# Finding a crystal with a chosen elastic constant C13 among crystals of space group P-3m1

Which of 14 crystals of space group P-3m1 has an elastic constant C13 of 203.38 GPa, within 8.00 GPa? To find out, I calculated the elastic constant C13 for one candidate at a time. I used PBEsol in VASP. We begin with known values. The following table gives the mean nearest-neighbour distance of each candidate from earlier calculations.

| candidate | mean nearest-neighbour distance (Å) |
|---|---|
| Ce2SnO6 | 2.25 |
| SrAg2Se2 | 2.78 |
| HfMo2C3 | 2.19 |
| Ir3Si2 | 2.41 |
| MgZn2Se3 | 2.65 |
| NbMoN2 | 2.18 |
| Mg3Te2Se | 2.86 |
| BaPb2As2 | 2.97 |
| Ti3Al2Mo | 2.67 |
| BaAl2C2 | 2.27 |
| K2AgBr3 | 3.06 |
| YScAl2O6 | 1.92 |
| ZrNb2MoN4 | 2.20 |
| CaPb2P2 | 2.78 |

Earlier results for crystals of space group P-3m1 show a trend. Those with a larger mean nearest-neighbour distance mostly have a lower elastic constant C13. We use this to guide the choice. For the first run, I chose Ti3Al2Mo. Its calculated elastic constant C13 is 75.55 GPa. This result is too low. So the next candidate should have a smaller mean nearest-neighbour distance. I chose NbMoN2, with a mean nearest-neighbour distance of 2.18 Å. It gives 206.00 GPa. The target of 203.38 GPa is met within the tolerance. The search over crystals took two runs.